The formation energy of Sr3PbO (Pm-3m) is to be brought to −1.6914 eV/atom, within 0.0030 eV/atom, by adjusting the share of Sr replaced by Ca. All runs use WC in SIESTA 5.4.2. The runs were restricted to 0, 33.3, 66.7 and 100 %, and no other settings can be evaluated.

At 33.3 %, the initial calculation yields −1.6708 eV/atom.

The first value lies above the target. To determine which way to proceed, a second calculation is made at 66.7 %, giving −1.6909 eV/atom. The target is thereby reached within the tolerance, which ends the search after a total of two runs.